Matching a wanted minimum direct gap within a set of crystals of three elements

Among 9 crystals of three elements, one with a minimum direct gap of 6.86 eV, within 0.20 eV, is sought. Calculations with RPBE in VASP 6.6.1 are run one candidate at a time. These calculations start from structures relaxed with a different method, PBEsol. The following table lists the candidates with their mean atomic mass, known beforehand.

| candidate | mean atomic mass (u) |
|---|---|
| SiCO4 (P2) | 17.35 |
| Hf2Sb2O7 (Fd-3m) | 64.77 |
| YTaO4 (P2_1/c) | 55.64 |
| Y2Ge2Te5 (P-3m1) | 106.79 |
| Mg3ZnO4 (C2/m) | 25.29 |
| Al2SiO5 (C2/c) | 20.26 |
| Lu2Zr2O7 (Fd-3m) | 58.58 |
| WSnO5 (Pm) | 54.65 |
| TiGe2O6 (C2) | 32.12 |

Earlier results for crystals of three elements show a trend. Those with a higher mean atomic mass mostly have a smaller minimum direct gap. We use this to guide the choice. The first candidate is Al2SiO5. Its minimum direct gap comes out at 5.97 eV. This is under the target. Next is SiCO4, with a lower mean atomic mass of 17.35 u. The result is 6.76 eV. The result is close enough to the target of 6.86 eV. This crystal is the answer, found after two runs.